The question here is what strain along [0001] under uniaxial stress brings the volume per atom of InAlN2 (P3m1) to 13.479 Å³, to within 0.007 Å³. Calculations with PBE in SIESTA 5.4.2 answer it. The settings we could run are 0, +0.5, +1 and +1.5 %. Nothing in between was computed.

At +1 % the result is 13.466 Å³. Stretching a crystal usually gives it more volume. Given that the value is too low, +1.5 % is the sensible next setting, and it gives 13.503 Å³. No setting hits the target. +1 % and +1.5 % are neighbours and their results bracket 13.479 Å³, yet both fall outside the tolerance. Best of the two is +1 % at 13.466 Å³. Interpolating linearly, the target would be reached near +1.18 %.